### The lattice parameter b of LiInCuS3 (Imm2) as a function of pressure

Calculations with PBE in VASP 6.6.1 were used to determine the pressure for which LiInCuS3 (Imm2) reaches a lattice parameter b of 4.4745 Å, within 0.0050 Å. Calculations are available only at 0, 1.5, 3, 4.5 and 6 GPa, so the answer is limited to these settings.

The first run, at 3 GPa, gives 4.4504 Å. Given that pressure usually shortens the lattice parameters, a value that is too low points toward 0 GPa, and the run there gave 4.5014 Å. A straight line through the last two runs reaches the target at about 1.6 GPa. The nearest available setting is 1.5 GPa, which gives 4.4741 Å. The target, 4.4745 Å, is thus reached within the tolerance after three runs, and the search ends.